**How the strain along [0001] under uniaxial stress controls the volume per atom of Cr3Mo3Si2 (R32)**

For Cr3Mo3Si2 (R32), where does the volume per atom hit 13.42 Å³, to within 0.02 Å³, as we vary the strain along [0001] under uniaxial stress? We find out with PBE in CP2K. Now, runs can be done at -3, -1.5, 0, +1.5 and +3 %, but not at any other setting.

Our opening run at 0 % yields 13.24 Å³. What we have so far is too low. Physics helps here: stretching a crystal usually gives it more volume. Following that, the next setting is +3 %, and it gives 13.42 Å³. That is close enough, and with two runs made the search is finished.